The goal is to find, among 12 crystals of space group R3m that contain carbon, a crystal whose elastic constant C13 is 118.54 GPa to within 6.00 GPa. The elastic constant C13 was computed with PET-OMAD-S in UPET 0.3.1, candidate by candidate.

Earlier calculations give the following formation energy for the candidates:

| candidate | formation energy (eV/atom) |
|---|---|
| ZrNbC | −0.584 |
| Si3GeSnC3 | 0.341 |
| Ti3VC2N2 | −1.326 |
| HfMoC | −0.454 |
| Ta5Nb3C8 | −0.668 |
| Mo2Si5C7 | 0.000 |
| Ti3VWC5 | −0.675 |
| Si9C | 0.171 |
| NbWSiC | −0.241 |
| ZrHf3CN3 | −1.758 |
| NbGaGeC | 0.285 |
| GeSnPb3C3 | 1.109 |

The earlier results for crystals of space group R3m that contain carbon point to a trend: a higher formation energy mostly goes along with a lower elastic constant C13. That's what guides the choice here. The first calculation is for NbWSiC. It gives 201.87 GPa. That's too high, so next is a crystal with a higher formation energy: Si3GeSnC3, at 0.341 eV/atom. It gives 81.88 GPa. A straight-line fit to the last two points suggests a formation energy of about 0.163 eV/atom. That makes Si9C (0.171 eV/atom) the best remaining pick, and it comes out at 54.74 GPa. Si9C went in the opposite direction to what the formation energy suggested, so the formation energy is only a rough guide. Since the result is below the target, I picked a crystal with a lower formation energy, Mo2Si5C7 with 0.000 eV/atom, and got 120.44 GPa. It's within the tolerance, so this is the one. Total: four runs.